This search covers 11 crystals that contain lead. The target minimum direct gap is 0.6 eV, with a tolerance of 0.1 eV. One candidate at a time is calculated with r2SCAN, using VASP. The following table lists the volume per atom of the candidates. Each value is taken from earlier calculations.

| candidate | structure | volume per atom (Å³) |
|---|---|---|
| ZnPbO2 | P4mm | 17.04 |
| HfSnPb2O6 | Fm-3m | 13.77 |
| SnPb2Te2Se | Imm2 | 32.45 |
| PbHCl | P4/nmm | 19.30 |
| PbSe2O5 | P2_1/c | 15.95 |
| SrPb2TeO6 | Fm-3m | 15.25 |
| Pb4Se3S | P4/mmm | 28.82 |
| Pb3Te2S | I4/mmm | 32.28 |
| SrCaHfPbO6 | F-43m | 14.27 |
| NbPb2BiO6 | I4/m | 14.98 |
| CdPbSe2 | P3m1 | 33.73 |

Earlier results for crystals that contain lead help here. In them, volume per atom and minimum direct gap mostly move in opposite directions. The choice of candidate follows from this.

1. ZnPbO2 is the first candidate. It gives a minimum direct gap of 2.4 eV.
2. The value lies above the target. So the next candidate should have a larger volume per atom. We take Pb3Te2S, whose volume per atom is 32.28 Å³. The result is 0.6 eV.

The value meets the target of 0.6 eV. The search ends with this crystal.